## Which biaxial strain in the (001) plane gives ScAl (CsCl type) the wanted mean nearest-neighbour distance

This entry records a search over biaxial strain in the (001) plane for ScAl (CsCl type). The target is a mean nearest-neighbour distance of 2.9151 Å, within 0.0005 Å, and each run is an r2SCAN calculation in VASP 6.6.1. The available runs cover -2.4, -1.2, 0, +1.2 and +2.4 % and nothing in between.

My first calculation is at +2.4 %. It gives 2.9377 Å. At this point the value was too high, and it is known that stretching a crystal usually moves its atoms apart. Following that, I tried +1.2 %, which gave 2.9275 Å. Drawing a straight line through the last two results puts the target at about -0.3 %. At 0 %, the nearest setting I can use, the result is 2.9202 Å. By a linear estimate from the last two runs, the target lies near -0.8 %. I run the closest available setting, -1.2 %, and get 2.9150 Å. This lies close enough to the target of 2.9151 Å, and I stopped after four runs.

All runs described above are listed below in the order I made them.

| strain (%) | mean nearest-neighbour distance (Å) |
|---|---|
| 2.4 | 2.9377 |
| 1.2 | 2.9275 |
| 0 | 2.9202 |
| -1.2 | 2.9150 |